We look for the thickness of a film with (110) faces at which the surface energy of NiSi2 (fluorite) reaches 1.429 J/m², within 0.010 J/m², and answer this with r2SCAN calculations in the unnamed plane-wave code. At present the workflow accepts just the settings 5.8, 9.6, 13.5 and 17.3 Å.

We start at 13.5 Å and get 1.232 J/m². Since the value is too low and one point gives no direction, we make a second run at 9.6 Å. It yields 1.281 J/m². We keep the direction and extend the step to 5.8 Å. The result is 1.423 J/m². This falls within the tolerance, which completes the search in three runs.